The task is to identify which of 11 crystals with the Heusler structure has a lattice parameter a of 5.7625 Å within 0.0600 Å. Candidates are calculated one after another with vdW-DF-cx, using VASP 6.6.1.

The following table gives the known mean atomic mass of each candidate.

```json
[
  {"candidate": "Lu2MgGa", "mean atomic mass (u)": 111},
  {"candidate": "MnCo2Si", "mean atomic mass (u)": 50},
  {"candidate": "VCo2Si", "mean atomic mass (u)": 49},
  {"candidate": "Lu2MgTa", "mean atomic mass (u)": 139},
  {"candidate": "ScZn2Au", "mean atomic mass (u)": 93},
  {"candidate": "Co2WSi", "mean atomic mass (u)": 82},
  {"candidate": "Lu2MgAl", "mean atomic mass (u)": 100},
  {"candidate": "Lu2MgIn", "mean atomic mass (u)": 122},
  {"candidate": "CrCo2Si", "mean atomic mass (u)": 49},
  {"candidate": "LiZn2Au", "mean atomic mass (u)": 84},
  {"candidate": "Zn2AgAu", "mean atomic mass (u)": 109}
]
```

For crystals with the Heusler structure, a higher mean atomic mass has been found in earlier results to go mostly with a larger lattice parameter a, and the selection was guided accordingly.

The calculation for Lu2MgIn, chosen as the first candidate, gives 7.2709 Å.

With the result above the target, MnCo2Si is selected next for its lower mean atomic mass of 50 u. This yields 5.5725 Å.

With the result below the target, Co2WSi is selected next for its higher mean atomic mass of 82 u. This yields 5.7506 Å.

This is within the tolerance of the target, 5.7625 Å, and this crystal is therefore identified as the one sought. The search ended after three runs.